To find a crystal with a band gap of 3.53 eV, within 0.20 eV, candidates from a set of 9 crystals of space group C2 are calculated one by one. The calculations use r2SCAN in the unnamed plane-wave code. For every candidate, the mean atomic mass is already known. It is given in the following table.

\begin{tabular}{lr}
\hline
candidate & mean atomic mass (u) \\
\hline
Sn9Pb & 127.56 \\
Ge2CO6 & 28.14 \\
Al3Ga2As5 & 59.50 \\
NiCu4Sn & 71.93 \\
GeSn3S8 & 57.10 \\
NaLi3Nb4O12 & 30.37 \\
Sn2CO6 & 38.38 \\
Si2CO6 & 18.24 \\
InCuSeS & 72.35 \\
\hline
\end{tabular}

Among crystals of space group C2, earlier results suggest that the band gap mostly falls as the mean atomic mass rises. The search uses this to choose the next candidate.

Sn2CO6 is calculated first, with a result of 2.05 eV.

Too low, so the next choice is Si2CO6, whose mean atomic mass is lower (18.24 u). The result is 7.13 eV.

Drawing a straight line through the last two points gives a mean atomic mass of roughly 32.51 u for the target, and the nearest remaining candidate, NaLi3Nb4O12 (30.37 u), yields 4.43 eV.

The closest result in this search was 4.43 eV, for NaLi3Nb4O12. According to the results and the rule used to choose candidates, the wanted crystal would need a mean atomic mass between 30.37 u and 38.38 u. Among the candidates not yet tried, none lies in that range, so the search closes without a match.